Which biaxial strain in the (0001) plane gives WMoS4 (R3m) a minimum direct gap of 1.471 eV? The tolerance is 0.010 eV. Runs with PBE+D3(BJ) in VASP settle this. Each run must use one of the settings 0, +0.75, +1.5 and +2.25 %.

The search starts at 0 %. The value there is 1.562 eV.

The first setting tried was the outermost one available. The value it produced was too high. Only one direction is left open. The next run uses +1.5 % and returns 1.390 eV.

Drawing a straight line through the last two results gives about +0.79 %. The closest setting available is +0.75 %. It yields 1.473 eV.

This lies within the tolerance, and the search ends.